In-plane stress of Sr2Sb2S3O2 (C2/m) as a function of biaxial strain in the (001) plane

Task: find the biaxial strain in the (001) plane at which Sr2Sb2S3O2 (C2/m) has an in-plane stress of 1.1 GPa, give or take 0.2 GPa. Each run uses BEEF-vdW in VASP. We can only run the calculations at -2.4, -1.2, +1.2 and +2.4 %.

The first run is at -2.4 %. It gives -2.7 GPa. So far the value is too low. Since more stretching needs more tensile stress, the search moves to +1.2 %. The result is 1.1 GPa. That lies within the tolerance. The search is complete after two runs.